An ionisation energy of 6.177 eV, within 0.030 eV, is sought among 15 films that contain phosphorus, calculating the candidates one by one with HSE06@PBE in GPAW. Before these calculations, the structures were relaxed with PBE.

For each candidate the band gap is known from earlier calculations and appears in the following table.

| candidate | crystal structure | film | band gap (eV) |
|---|---|---|---|
| GaBP2(11-20) | P3m1 | 7.1 Å | 1.7 |
| AlP(110) | zinc blende | 11.7 Å | 2.0 |
| AlGa4P5(100) | Imm2 | 3.9 Å | 2.7 |
| In3AsP2(110) | – | 13 Å, As at the surface | 1.5 |
| Ga6AsP5(100) | C2 | 17.6 Å | 1.7 |
| BaZnPF(100) | P4/nmm | 6.3 Å | 1.5 |
| Ga3AsP2(010) | Imm2 | 11.8 Å | 1.7 |
| Al3Ga2As3P2(100) | Imm2 | 8.0 Å | 1.9 |
| Al2SbP(11-20) | R3m | 8.3 Å | 1.5 |
| Al2AsP(11-20) | R3m | 9.9 Å | 1.6 |
| Al4GaP5(100) | I-4 | 17.4 Å | 1.6 |
| Ga2InAsP2(100) | Imm2 | 6.1 Å | 1.1 |
| AlPO4(001) | P2_1 | 4.5 Å | 7.4 |
| Al5Ga5In5As9P6(010) | – | 10 Å, P at the surface | 1.5 |
| Al4SbAsP2(010) | Cm | 4.1 Å | 2.7 |

Earlier results for films that contain phosphorus show that those with a larger band gap mostly have a higher ionisation energy. The choice of candidate follows this rule.

First, Ga2InAsP2(100) is calculated, giving 5.556 eV. Since the result is too low, Al3Ga2As3P2(100) is taken next, with its larger band gap of 1.9 eV. It gives 5.773 eV. This result is too low, so a crystal with a larger band gap is taken next: AlGa4P5(100), with a band gap of 2.7 eV. It gives 6.177 eV. With this value inside the tolerance, the search is complete after three runs.